My goal was a density of 10.49 g/cm³ for HfO2 (P4_2/nmc), within 0.02 g/cm³, by adjusting the biaxial strain in the (001) plane. I did the calculations in Quantum ESPRESSO at the PW91 level. I can't choose the setting freely. The runs can be done at -3, -2, -1 and 0 % and at no other values.

At 0 %, the first result was 10.35 g/cm³. The value so far was too low. Since stretching a crystal usually lowers its density, I knew which side to go to, and the next run at -2 % gave 10.66 g/cm³. A linear estimate from the two latest runs gives about -0.9 %. The nearest available setting is -1 %, and there the result was 10.50 g/cm³. This is close enough to 10.49 g/cm³, and the search ended with that run.